At which biaxial strain in the (001) plane does the density of In6AsP5 (C222) reach 4.77 g/cm³, within 0.01 g/cm³? We answer this with GFN1-xTB calculations in tblite. Runs can be carried out at -2.4, -1.6, -0.8 and 0 % but not in between or beyond these settings.

A first calculation at 0 % yields 4.74 g/cm³. So far the value is too low. Since stretching a crystal usually lowers its density, the next run moves to the side that this points to, with -1.6 %, and gives 4.80 g/cm³. A linear estimate through the two most recent results points to about -0.80 %. At -0.8 %, the nearest setting available, we get 4.77 g/cm³. The result falls within the tolerance, which completes the search in three runs.